For Sc4AlGaN6 (C2/m), the maximum zone-centre phonon frequency without LO shift depends on biaxial strain in the (001) plane. The aim is a value of 635 cm⁻¹, within 2 cm⁻¹. The calculations are done with PBEsol in the unnamed code. The settings at which a calculation may be performed are restricted to 0, +0.8, +1.6 and +2.4 %.

A first calculation at +0.8 % gives 650 cm⁻¹.
This is too high. One run does not show which way to go. So the second run is at +2.4 %. It gives 631 cm⁻¹.
One result is above the target, the other below. They come from +0.8 % and +2.4 %. The next run is at +1.6 %, and it yields 641 cm⁻¹.
Here the search stops without success. The results for +1.6 % and +2.4 % lie on either side of 635 cm⁻¹. No setting sits between these two. Neither result falls within the tolerance. Of the two, +2.4 % is closer, giving 631 cm⁻¹. A linear estimate places the target near +2.08 %.

Below is a summary of all runs. They follow the order in which they were carried out.

```
strain (%)  max. phonon at Γ, no LO shift (cm⁻¹)
0.8                                          650
2.4                                          631
1.6                                          641
```